Determination of the biaxial strain in the (11-20) plane at which MgCdSe2 (P3m1) attains a prescribed density

At which biaxial strain in the (11-20) plane does the density of MgCdSe2 (P3m1) come to 4.27 g/cm³, within 0.01 g/cm³? Calculations with PET-OMat-S, carried out in UPET, are used to answer this. A run may be performed at each of the settings -0.75, 0, +0.75 and +1.5 %, but at no other setting.

The initial calculation at 0 % yields 4.31 g/cm³. It is known that stretching a crystal usually lowers its density. As the value so far is too high, the next setting lies on the side this indicates, and the run at +1.5 % gives 4.24 g/cm³. Taking the last two runs and assuming a straight line, the target is expected near +0.86 %. The nearest possible setting is +0.75 %, and it gives 4.27 g/cm³. This is within the tolerance, and the search ends here.

A complete list of the runs, given in the order in which they were performed, is provided in the table below.

```
strain (%)	density (g/cm³)
0	4.31
1.5	4.24
0.75	4.27
```